The task: among 12 crystals that contain vanadium, find a crystal with a volume per atom of 9.889 Å³, within 0.300 Å³. ABINIT with PBE calculates one candidate after another.

Each candidate comes with a known mean atomic mass, as listed below:

```
candidate    structure  mean atomic mass (u)
VC           rock salt                    31
VCr          CsCl type                    51
YVSi2O8          I-4m2                    27
VAlO4            I-4m2                    24
VN           rock salt                    32
Hf2VCN2           P3m1                    75
VWSi4           P4/mmm                    58
ZrV2       cubic Laves                    64
VGaSi2O8         I-4m2                    25
HfV2       cubic Laves                    93
TaVN2             Imm2                    65
VPt2              Immm                   147
```

Among crystals that contain vanadium, a higher mean atomic mass mostly goes with a larger volume per atom, as earlier results show. The search uses this to choose its candidates.

The first candidate, Hf2VCN2, gives 11.024 Å³. The result lies above the target. We therefore turn to ZrV2, whose mean atomic mass of 64 u is lower, and obtain 16.592 Å³. Here the rule of thumb fails: ZrV2 moves away from the target, which shows that the mean atomic mass is only part of the picture. Since the value is too high, we choose VGaSi2O8, with a lower mean atomic mass of 25 u. The calculation gives 9.643 Å³. This value meets the target of 9.889 Å³, so the search has found its crystal.